**Searching films that contain hafnium for a given electron affinity**

Using SIESTA with PBEsol, the electron affinity is calculated for one of 10 films that contain hafnium after another, until one comes within 0.2 eV of 3.6 eV. Before these calculations, all structures had been relaxed with PBE.

Here are the candidates together with their band gap, as found in earlier calculations.

```
candidate       crystal structure    film  band gap (eV)
HfSnO4(010)                  Cmmm  10.4 Å            1.0
Y2HfO5(001)                  Cmcm  16.3 Å            3.6
HfGeO4(001)                I4_1/a  10.6 Å            3.5
KLaHf2O6(100)                Imm2   5.9 Å            3.6
SrHfO3(100)                I4/mcm   8.7 Å            3.7
Sr2HfSnO6(100)               I4/m  11.5 Å            2.6
HfTiS4(010)                    Pc  17.9 Å            0.4
HfSiO4(010)                  Cmmm  13.1 Å            1.5
ZrHfO4(010)                    Pc  10.1 Å            3.3
HfO2(101)                P4_2/nmc  11.9 Å            4.1
```

For films that contain hafnium, earlier results point to a simple pattern: the band gap and the electron affinity tend to move in opposite directions. A larger band gap mostly means a smaller electron affinity, and the choice follows from that.

The first crystal calculated is HfTiS4(010). Its electron affinity is 5.3 eV. That is above the target. Next comes HfSiO4(010), with a larger band gap of 1.5 eV, and it gives 5.7 eV. This does not follow the rule of thumb: HfSiO4(010) moves away from the target. Other factors besides the band gap play a part, so more candidates are tried. Since the result is above the target, a crystal with a larger band gap comes next. ZrHfO4(010), at 3.3 eV, gives 3.6 eV. This is the crystal that was being looked for, so the search ends here.